Screening crystals of space group P-1 that contain oxygen for a target lattice parameter a

This entry records a search among 9 crystals of space group P-1 that contain oxygen for one with a lattice parameter a of 4.80 Å, within 0.07 Å. Candidates are calculated one after another with PBE, using CP2K.

Each candidate's mean atomic mass is available beforehand and is given in the table.

```
candidate     mean atomic mass (u)
ZrTi2NbO8                       34
ZrHfTi2O8                       41
Zr7P4O8                         47
Ba2NaCu2AgO4                    60
LaYH2O4                         37
Zr7As4O8                        56
Zr2HfSnO8                       51
Ba2ZrHfAg4O8                    69
Zr7N4O8                         43
```

Among crystals of space group P-1 that contain oxygen, a higher mean atomic mass has mostly gone with a larger lattice parameter a in earlier results. The search uses this to pick the next candidate.

The first calculation, for Zr7As4O8, gives a lattice parameter a of 6.61 Å. This is too high, so a crystal with a lower mean atomic mass is tried next: ZrTi2NbO8, whose mean atomic mass is 34 u. It gives 4.78 Å. This is the crystal that matches 4.80 Å, so the search finishes here.